Which of 10 sheets that contain hafnium has an electron affinity of 5.134 eV, within 0.020 eV? Candidates are calculated one by one with r2SCAN+D3(BJ) in the unnamed plane-wave code.

For each candidate, earlier calculations have already given the mean nearest-neighbour distance:

```
candidate          form  mean nearest-neighbour distance (Å)
Hf2SeS3        3 layers                                2.559
HfTe2I2    single layer                                2.838
ZrHfS4         2 layers                                2.545
Hf3Se5S    single layer                                2.624
HfSn3S8        2 layers                                2.563
Hf3SeS5    single layer                                2.551
Hf2Te3S    single layer                                2.702
HfW2O8     single layer                                1.789
Zr3Hf2S10  single layer                                2.552
ZrHfTeS3   single layer                                2.601
```

Earlier results for sheets that contain hafnium show that a larger mean nearest-neighbour distance mostly goes with a smaller electron affinity. This guides the choice.

To begin, Zr3Hf2S10 was calculated. It gives 5.217 eV.

Above target, so ZrHfTeS3 is chosen for its larger mean nearest-neighbour distance of 2.601 Å. It yields 5.065 eV.

Too low. A crystal with a smaller mean nearest-neighbour distance comes next: Hf2SeS3, at 2.559 Å. It gives 5.129 eV.

With this result, the crystal sought is identified.